## Finding the biaxial strain in the (001) plane that gives AlFe7 (I4/mmm) a target volume per atom

The target is a volume per atom of 11.444 Å³ for AlFe7 (I4/mmm), with a tolerance of 0.020 Å³. We vary the biaxial strain in the (001) plane and compute each setting with PBEsol in the unnamed code. We restrict the calculations to the settings 0, +1.2, +2.4 and +3.6 %, since the setup admits no others.

Starting at 0 %, we find 11.058 Å³. So far the value is too low. We know that stretching a crystal usually gives it more volume. The next run therefore uses +2.4 % and returns 11.306 Å³. The last two runs define a line that meets the target at roughly +3.7 %. We take the nearest setting, +3.6 %, and get 11.437 Å³. The result meets the target of 11.444 Å³ within the tolerance, so the search stops here.